The question here is at which biaxial strain in the (0001) plane the volume per atom of CdAs2O6 (P-31m) reaches 11.015 Å³, within 0.020 Å³. It is answered with PET-MAD-S 1.6+D3(BJ) calculations in UPET 0.3.1. Calculations for this entry are available only at -1.5, -0.75, 0, +0.75 and +1.5 %.

At 0 %, the starting point, the calculation yields 10.954 Å³. So far the result is too low. It is known that stretching a crystal usually gives it more volume, so +0.75 % is the natural next step, and it gives 11.048 Å³. The search ends without a setting inside the tolerance. The target of 11.015 Å³ lies between the results for 0 % and +0.75 %, which are neighbours among the available settings, but both miss it. The closest is +0.75 %, with 11.048 Å³. Interpolating linearly between them places the target at roughly +0.49 %.